### Memo: biaxial strain in the (001) plane needed to reach a target mean nearest-neighbour distance for ZnO (P4_2/mnm)

To find the biaxial strain in the (001) plane that brings the mean nearest-neighbour distance of ZnO (P4_2/mnm) to 1.948 Å (within 0.001 Å), a series of r2SCAN calculations was run in the unnamed code. Runs are available only at 0, +1, +2 and +3 %.

Starting at 0 % yields 1.938 Å.

The value so far is too low. Since stretching a crystal usually moves its atoms apart, the next run moves to +1 %, which gives 1.943 Å.

Drawing a straight line through the last two results puts the target near +2.0 %. At +2 %, the nearest setting available, the result is 1.948 Å.

That is within tolerance of the target, so the search stops here.

Each run discussed so far appears in the following table, listed in the order it was made.

| strain (%) | mean nearest-neighbour distance (Å) |
|---|---|
| 0 | 1.938 |
| 1 | 1.943 |
| 2 | 1.948 |